Finding the pressure that gives YSe (rock salt) a chosen density

At what pressure does the density of YSe (rock salt) come to 6.117 g/cm³, give or take 0.010 g/cm³? This search answers the question with PBEsol calculations run in VASP. Runs are available at 0, 1, 2, 3 and 4 GPa and at no other settings.

The search opens with a run at 4 GPa, which gives 6.307 g/cm³. The value obtained so far is too high. Since pressure raises the density, the next run uses 3 GPa, which gives 6.245 g/cm³. A straight line through the last two runs reaches the target at about 0.9 GPa. The nearest available setting is 1 GPa, which gives 6.115 g/cm³. This is within the tolerance, so the search is complete.